Among 11 crystals of space group Imm2, one with a mean nearest-neighbour distance of 2.57 Å within 0.03 Å is sought. Candidates are calculated one after another using PET-OMat-S in UPET.

The mean atomic mass of each candidate is already known and is listed below.

| candidate | mean atomic mass (u) |
|---|---|
| Si4GeSn | 50.61 |
| AlGa4As5 | 68.05 |
| SiGeO4 | 27.45 |
| ScInTeS2 | 70.30 |
| Zr2Ti2VN5 | 39.92 |
| HfTa3NbC5 | 87.43 |
| TiWAs2 | 95.39 |
| Ti3WCN | 58.91 |
| Lu3NiPt2Bi3 | 177.86 |
| InFe2Pb | 108.43 |
| CdSn2TeSe2 | 105.90 |

In earlier work on crystals of space group Imm2, crystals with a higher mean atomic mass were mostly found to have a larger mean nearest-neighbour distance. The search uses this tendency to select candidates.

Calculated first, InFe2Pb has a mean nearest-neighbour distance of 2.67 Å. A result above the target calls for a crystal with a lower mean atomic mass. The next candidate, CdSn2TeSe2 (105.90 u), gives 2.93 Å. For CdSn2TeSe2, the value departs from the target rather than approaching it. The mean atomic mass thus accounts for only part of the variation, and further candidates are needed. Since the result is too high, AlGa4As5 is chosen next for its lower mean atomic mass (68.05 u). Its calculation yields 2.49 Å. A straight line through the last two results places the target at a mean atomic mass of about 74.93 u. Of the remaining candidates, ScInTeS2 comes closest (70.30 u) and gives 2.54 Å. This crystal is therefore the one sought, and the search ends.